**The maximum zone-centre phonon frequency without LO shift of crystals of four elements: a screening study**

The search covers 13 crystals of four elements, with a target maximum zone-centre phonon frequency without LO shift of 240.88 cm⁻¹ and a tolerance of 20.00 cm⁻¹. The maximum zone-centre phonon frequency without LO shift of one candidate at a time is calculated with PBEsol in the unnamed plane-wave code. The candidates and their known mean atomic mass are as follows.

| candidate | mean atomic mass (u) |
|---|---|
| NbAlPC (P3m1) | 41 |
| Ba2NbInO6 (P4/mmm) | 58 |
| VMo4Si2Ge (I4/mcm) | 70 |
| TiNbAlC (P-6m2) | 45 |
| ZrTiCo2As2 (P-4m2) | 68 |
| MgHg5Te3Se3 (P3m1) | 137 |
| Y2ScAlN4 (Cm) | 38 |
| InBAsP (Pmm2) | 58 |
| VMo2SiC4 (P3m1) | 40 |
| Al3NiCuIr (P4mm) | 66 |
| Ba2HfPbO6 (I4/m) | 76 |
| ZrTiMo2N4 (P3m1) | 48 |
| Na2TlAgO2 (I4mm) | 65 |

The choice of candidates follows a trend seen in earlier results for crystals of four elements, where a higher mean atomic mass mostly goes with a lower maximum zone-centre phonon frequency without LO shift.

First, Na2TlAgO2 is calculated. Its maximum zone-centre phonon frequency without LO shift is 533.20 cm⁻¹. This is above the target, so the next candidate has a higher mean atomic mass: MgHg5Te3Se3, with a mean atomic mass of 137 u. It gives 240.54 cm⁻¹. The search ends here, since this crystal meets the target within the tolerance.